Goal: find the biaxial strain in the (001) plane that gives Pb8Se5S3 (Pm) a volume per atom of 27.537 Å³, to within 0.080 Å³. Method: rev-vdW-DF2 in Quantum ESPRESSO. The available settings are -1.6, -0.8, 0, +0.8 and +1.6 %. No other values can be run.

Starting at 0 % gives 28.294 Å³. The current result is too high. We know that stretching a crystal usually gives it more volume. So we move to -0.8 %. The result there is 27.879 Å³.

Draw a straight line through the last two points. It hits the target near -1.46 %. The next run is at -1.6 % and gives 27.495 Å³. This is within the tolerance. The search ends after three runs.